Among 9 crystals that contain sodium, we look for a band gap of 4.007 eV, within 0.200 eV. One candidate at a time, LDA calculations in GPAW give the band gap. All structures come from a prior relaxation with PBEsol.

The known mean atomic mass of every candidate appears in the following table.

```
candidate   structure  mean atomic mass (u)
NaCaSb         P4/nmm                 61.61
NaF         rock salt                 20.99
NaNO2            Imm2                 17.25
NaCeTi2O6       Fm-3m                 35.48
NaLiIr2O6          R3                 51.04
NaFeO2       P4_12_12                 27.71
Na2In3AgS6       C2/m                 57.56
K2NaN9           C2/m                 18.94
NaReO4       I4_1/amd                 45.53
```

Among crystals that contain sodium, a higher mean atomic mass mostly goes with a smaller band gap, according to earlier results. This guides which candidate we try.

First comes NaCeTi2O6, with a result of 0.000 eV. This is too low, so we move to a crystal with a lower mean atomic mass: K2NaN9, with 18.94 u. It gives 4.036 eV. This is the crystal we look for, and no further candidates are needed.